Here we look for a crystal among 11 films that contain gallium with an electron affinity of 5.2 eV, within 0.1 eV, calculating the electron affinity with PBEsol in the unnamed plane-wave code candidate by candidate.

Earlier calculations already give the band gap for every candidate, as listed here.

| candidate | crystal structure | film | band gap (eV) |
|---|---|---|---|
| Al4GaSbAs4(11-20) | R3m | 4.1 Å | 1.7 |
| GaAlP2(110) | I-42d | 5.8 Å | 0.4 |
| AlGaIn3As5(010) | Cm | 4.2 Å | 1.6 |
| Al2GaInP4(11-20) | R3m | 3.9 Å | 2.0 |
| MgGa2SiN4(100) | I-42m | 11.4 Å | 0.2 |
| Zn2GaNO2(100) | Cmc2_1 | 9.6 Å | 1.5 |
| Al2GaIn2As5(11-20) | R3m | 6.2 Å | 0.3 |
| Ga5As3P2(11-20) | R3m | 7.9 Å | 1.0 |
| Al3GaP2N2(11-20) | P3m1 | 8.7 Å | 1.0 |
| Al2Ga2In2Sb3As3(10-10) | – | 7 Å, Sb at the surface | 0.2 |
| Al2Ga3As5(11-20) | R3m | 4.0 Å | 1.6 |

Earlier results for films that contain gallium show that those with a larger band gap mostly have a smaller electron affinity, which helps guide the choice. Starting with Al2Ga3As5(11-20), the calculation gives 3.8 eV. Too low. Moving to a smaller band gap, the next choice is MgGa2SiN4(100) (0.2 eV), which yields 5.8 eV. A linear estimate based on the last two results gives a band gap of about 0.6 eV. Since GaAlP2(110) is nearest among those left, at 0.4 eV, it is calculated next and gives 5.2 eV. This crystal is within the tolerance, and the search is complete.